This report tracks a search among 14 crystals of space group R-3 for a Young's modulus of 112 GPa within 7 GPa, using SevenNet-l3i5 in SevenNet 0.13.0, one candidate per run. The formation energy of each candidate is known from earlier calculations:

```
candidate  formation energy (eV/atom)
AlGaS3                         -0.753
Li2TaNbS6                      -0.936
CoCu5Sn6                       -0.026
ScAl3O6                        -3.037
Lu2CdSiO6                      -2.744
Y2CdSiO6                       -2.694
ZnIn2SiO6                      -1.745
TeSeO6                         -0.459
ZnIn2GeO6                      -1.477
ZnIn2SnO6                      -1.474
La2TiPbO6                      -2.808
AlRuBi2O6                      -1.477
ZnGeH6                          0.248
Lu3GaO6                        -3.226
```

For crystals of space group R-3, earlier results link a higher formation energy mostly to a lower Young's modulus. The next candidate is chosen accordingly.

The first calculation, for ZnIn2GeO6, gives 152 GPa.

Above target. The next candidate, AlGaS3, has a higher formation energy of -0.753 eV/atom and gives 75 GPa.

Linear estimate from the last two results: formation energy about -1.101 eV/atom. Nearest remaining: Li2TaNbS6, with -0.936 eV/atom, giving 78 GPa.

The result is below the target, so the next candidate has a lower formation energy. ZnIn2SnO6, at -1.474 eV/atom, gives 135 GPa.

The search has ended without a match. The results so far and the search rule put the wanted formation energy between -1.474 eV/atom and -0.936 eV/atom, but no untried candidate falls in that range. The closest result came from ZnIn2SnO6, with 135 GPa.